Which of 8 crystals that contain tin has a band gap of 1.7 eV, within 0.2 eV? To answer this, the candidates are calculated one at a time with HSE06 in the unnamed code.

Below, the formation energy of each candidate is given. All values stem from earlier calculations.

| candidate | structure | formation energy (eV/atom) |
|---|---|---|
| SnSiO4 | F-43m | −2.07 |
| Si6GeSn5N16 | P1 | −0.40 |
| InAu2Sn | P-3m1 | −0.20 |
| Zr4Ti3SnO16 | Pmm2 | −3.13 |
| SnO2 | fluorite | −1.38 |
| SnPb3 | I-42d | 0.13 |
| ZrSnO4 | I4_1/a | −2.56 |
| CuAuPd4Sn2 | Pmmm | −0.48 |

Among crystals that contain tin, the formation energy and the band gap mostly move in opposite directions. So a higher formation energy points to a smaller band gap. This guides the next choice.

The search begins with SnPb3, which gives 0.0 eV.

This is too low. So the next candidate should have a lower formation energy. It is CuAuPd4Sn2, with a formation energy of −0.48 eV/atom. It gives 0.0 eV.

This falls short of the target. The next crystal, SnSiO4, has a lower formation energy of −2.07 eV/atom. Its result is 5.0 eV.

A linear estimate from the last two results places the target near a formation energy of −1.02 eV/atom. The closest remaining candidate is SnO2 (−1.38 eV/atom). It gives 1.8 eV.

That matches the target. No further crystal needs to be checked.